The task is to find the biaxial strain in the (0001) plane giving In2Ni3Cu (P-6m2) a volume per atom of 15.62 Å³, to within 0.02 Å³. Runs are done with PBEsol in GPAW 26.7.0. Calculations can be run at -1, -0.5, 0, +0.5 and +1 % and at no other settings.

The first result, at 0 %, is 15.43 Å³.

It is known that stretching a crystal usually gives it more volume. With the value too low, the next setting is +0.5 %, and it gives 15.53 Å³.

A straight line through the last two runs reaches the target at about +0.95 %. The nearest available setting, +1 %, gives 15.63 Å³.

The target, 15.62 Å³, is met within tolerance. Search complete.